Here the question is at which biaxial strain in the (0001) plane the minimum optical phonon frequency of PdTe2 (CdI2 type) comes to 82.67 cm⁻¹ (within 0.90 cm⁻¹). Calculations with PET-MAD-S 1.6 in UPET provide the answer. Runs are available at -2.4, -1.2, 0, +1.2 and +2.4 % and at no other settings.

The first run, at 0 %, gives 78.75 cm⁻¹. This is too low. We needed a second point to see which direction helps and chose -2.4 %, which gives 86.57 cm⁻¹. From a straight line through the last pair of results, the target should be reached near -1.2 %. The nearest setting available to us is -1.2 %, and it yields 82.76 cm⁻¹. This is within the tolerance of the target value, so the search ends here after three runs.